Screening crystals that contain aluminium for a target density

The question was which of these 13 crystals that contain aluminium has a density of 4.671 g/cm³, give or take 0.300 g/cm³. I ran the candidates one by one with PET-OMat-S in UPET.

Here are the candidates with their known mean atomic masses:

| candidate | structure | mean atomic mass (u) |
|---|---|---|
| Ta6AlNi | Pm-3 | 146.4 |
| Sc3Al3Ga2Ir | P-62m | 60.8 |
| Ba2AlSb | Amm2 | 105.9 |
| AlPd6BBi | P-6 | 98.4 |
| Y2AlGa3N6 | P3m1 | 41.5 |
| Y2ScAlN4 | Pmm2 | 38.2 |
| ScAl2N3 | Immm | 23.5 |
| Cr2AlN | P6_3/mmc | 36.2 |
| Ti2NbAlRu4 | R-3m | 77.5 |
| Sc3Al2InN6 | C2/m | 32.3 |
| Ti2AlGa | Cmmm | 48.1 |
| Al2Ga3BiAs4 | R3m | 77.2 |
| Ga3AlN4 | P3m1 | 36.5 |

Among crystals that contain aluminium, a higher mean atomic mass mostly goes with a higher density. That guides the choice here. The first candidate was Cr2AlN. Its density came out at 5.454 g/cm³. Too high. Next was ScAl2N3, with a lower mean atomic mass of 23.5 u. The result was 4.077 g/cm³. A linear estimate from the last two results points to a mean atomic mass near 29.0 u. The closest remaining candidate is Sc3Al2InN6 (32.3 u). The result was 4.971 g/cm³. This one fits, so I stopped here.